**Determination of the pressure at which ZnSnO3 (R32) attains a given volume per atom**

The question to be answered is at which pressure the volume per atom of ZnSnO3 (R32) reaches 11.233 Å³, within 0.050 Å³. It is answered by calculations with SevenNet-0 in SevenNet. The settings at which a calculation may be performed are restricted to 0, 5, 10 and 15 GPa.

A starting value of 11.898 Å³ is obtained at 0 GPa.

It is known that pressure lowers the volume per atom. With the current value too high, the setting is therefore moved to 10 GPa, and 11.234 Å³ is obtained. The result agrees with the target within the tolerance, so the search is stopped after two runs.